# Finding a crystal with a chosen maximum zone-centre phonon frequency without LO shift among crystals that contain hafnium

Which of these 12 crystals that contain hafnium has a maximum zone-centre phonon frequency without LO shift of 671 cm⁻¹, within 10 cm⁻¹? The maximum zone-centre phonon frequency without LO shift is calculated for one candidate at a time with MACE-MPA-0 in MACE 0.3.16.

The table below gives the mean atomic mass of each candidate, which is known beforehand.

```
candidate,structure,mean atomic mass (u)
Hf3NbO8,P4/mmm,63
Sc2Hf3BC4,R3m,68
HfTaSiC,R3m,100
HfCr2CN2,I4/mmm,54
HfMoN2,P4/nmm,76
HfTi2SiO8,Pmm2,36
Hf2CoPt3Si4,C222,111
HfTiO4,P-4m2,48
HfSi7C8,P3m1,29
Hf2NbWO8,Pm,63
Hf2WSiO8,I-4m2,58
Zr4HfN5,I4/m,61
```

Earlier results for crystals that contain hafnium show that those with a higher mean atomic mass mostly have a lower maximum zone-centre phonon frequency without LO shift. We use this to choose the next candidate.

We start with HfCr2CN2 and get 522 cm⁻¹. That is below the target. A crystal with a lower mean atomic mass should help, so HfSi7C8 (29 u) is next, giving 856 cm⁻¹. The linear estimate is a mean atomic mass of about 43 u. HfTiO4, whose mean atomic mass is 48 u, comes nearest and gives 671 cm⁻¹. Found it after three runs. The search ends.